For TaVRu2 (P4/mmm), we look for the biaxial strain in the (001) plane that brings the density to 12.70 g/cm³, within 0.01 g/cm³. Each run uses PBEsol in SIESTA. Here the calculations cover -2.25, -1.5, -0.75 and 0 % and no other settings.

Running first at 0 %, we get 12.55 g/cm³. Right now we are too low. Here the physics helps: stretching a crystal usually lowers its density. That points us to -0.75 %, which gives 12.63 g/cm³. We take a linear estimate through the last two runs: about -1.41 %. The nearest available setting, -1.5 %, gives 12.70 g/cm³. That is within the tolerance, so we stop here after three runs.